At which pressure does the minimum direct gap of ZrTeH2O6 (R-3) reach 3.438 eV, within 0.020 eV? We answer this with PBE calculations in CP2K. Structures were taken from an earlier relaxation with r2SCAN. Only the settings 0, 4, 8 and 16 GPa can be used.

We start at 0 GPa. The result is 3.181 eV. The starting setting was at the edge of the range, and its value is too low. So the search can only move one way. Next is 8 GPa, with a result of 3.446 eV. At 8 GPa, the result of 3.446 eV lies within tolerance of the target. The search ends here.